We looked for the biaxial strain in the (10-10) plane that brings the minimum direct gap of AlAs (wurtzite) to 1.50 eV, with a tolerance of 0.02 eV, using WC in FLEUR. The geometries were relaxed first, using PBEsol, and then kept fixed for these calculations. Only the settings -3, -2, -1 and 0 % were possible for the runs.

At 0 %, the result is 1.70 eV. The value from the first run, at the extreme setting, was too high. With only one direction left to go, we moved on to −2 %. This run gave 1.51 eV. We stopped here, since this result is within the tolerance. In total the search took two runs.